Selection of a crystal by volume per atom from crystals that contain manganese

The search concerns 13 crystals that contain manganese, of which one with a volume per atom of 13.8 Å³ (within 0.3 Å³) is wanted. Each volume per atom is calculated separately with PBE in VASP 6.6.1.

The table below gives the mean atomic mass, which is known beforehand for each candidate.

| candidate | mean atomic mass (u) |
|---|---|
| PrMnCu10 (Cmmm) | 69.3 |
| TiMnRh2 (Heusler) | 77.2 |
| Mn2As (P4/nmm) | 61.6 |
| K2Mn2AsP (P4mm) | 49.0 |
| Ba2MnHgO4 (P4/mmm) | 74.3 |
| MnGeN2 (P3m1) | 38.9 |
| Mn4CoPC2 (I4/mcm) | 41.7 |
| TiMnCr (Amm2) | 51.6 |
| Mn3Cr3Ni16Si7 (P1) | 50.2 |
| Y2MnCoO6 (P-6m2) | 38.8 |
| MnGa3Ru (P-4c2) | 73.0 |
| ScMn5Sn2C2 (I4/mmm) | 58.1 |
| LiNbMnO4 (P4_322) | 31.3 |

For crystals that contain manganese, a higher mean atomic mass has mostly been found together with a larger volume per atom. The next candidate is chosen on this basis. For Mn3Cr3Ni16Si7, taken first, the volume per atom is found to be 11.7 Å³. Too low a value is obtained, so the search moves to a higher mean atomic mass. For ScMn5Sn2C2, with 58.1 u, the result is 14.0 Å³. With this result, the search is concluded. This crystal meets the target.